Which of 12 crystals that contain oxygen has a mean nearest-neighbour distance of 1.865 Å, within 0.010 Å? We calculate the mean nearest-neighbour distance for one candidate at a time with PBE+U in SIESTA. The mean atomic mass is already known for each candidate.

| candidate | mean atomic mass (u) |
|---|---|
| Li4VInO6 (Cm) | 24.13 |
| GeSnO3 (Amm2) | 47.87 |
| Ba2HfPbO6 (P4/mmm) | 75.63 |
| TiSiO4 (Cmcm) | 23.32 |
| AlGaCu2O4 (C2/m) | 35.97 |
| VZn2AsO7 (C2/m) | 33.51 |
| HfTi3O8 (Immm) | 37.51 |
| SnO2 (P4_2/nmc) | 50.24 |
| HfTiPb2O6 (Amm2) | 73.68 |
| Ag2O (Pn-3m) | 77.25 |
| HfTiPb2O6 (R3m) | 73.68 |
| TiGe2O6 (C2) | 32.12 |

A guide for crystals that contain oxygen: when the mean atomic mass is higher, the mean nearest-neighbour distance is mostly larger. Earlier results show this.

The first candidate is HfTi3O8. Its mean nearest-neighbour distance comes out as 1.994 Å.

We need to come down, so we choose TiSiO4, whose mean atomic mass is lower, at 23.32 u. This gives 1.689 Å.

The last two results, joined by a straight line, point to a mean atomic mass of about 31.51 u. Nearest among the remaining crystals is TiGe2O6, with 32.12 u. Its result is 1.790 Å.

A straight line through the last two results puts the target at a mean atomic mass of about 38.65 u. The closest remaining candidate is AlGaCu2O4, at 35.97 u. It gives 1.911 Å.

A linear estimate from the last two points gives a mean atomic mass of about 34.51 u. Of those left, VZn2AsO7 comes nearest, with 33.51 u. It gives 1.807 Å.

This search found nothing. The target was 1.865 Å. Read with the search rule, the results so far put the mean atomic mass of the wanted crystal between 33.51 u and 35.97 u. No remaining candidate has a mean atomic mass in that range. The nearest result was 1.911 Å, for AlGaCu2O4.